### Finding the pressure that gives AlSb (zinc blende) a chosen transverse speed of sound

The task is to find the pressure that brings the transverse speed of sound of AlSb (zinc blende) to 2.432 km/s, within 0.010 km/s. Each run is a PBEsol calculation in Quantum ESPRESSO 7.5. Runs are available only at 0, 2, 4 and 8 GPa.

First run: at 0 GPa, the result is 2.624 km/s. The search starts at the edge of the range of settings. That first value is already too high. So every remaining candidate lies on one side. Next comes 2 GPa. The result is 2.586 km/s. A linear estimate from the last two runs points to about 10.1 GPa. The closest setting we can use is 8 GPa. The result there is 2.433 km/s. This falls within the tolerance. No further runs are needed.

Below, each run appears once, in the order in which it was made.

| pressure (GPa) | transverse speed of sound (km/s) |
|---|---|
| 0 | 2.624 |
| 2 | 2.586 |
| 8 | 2.433 |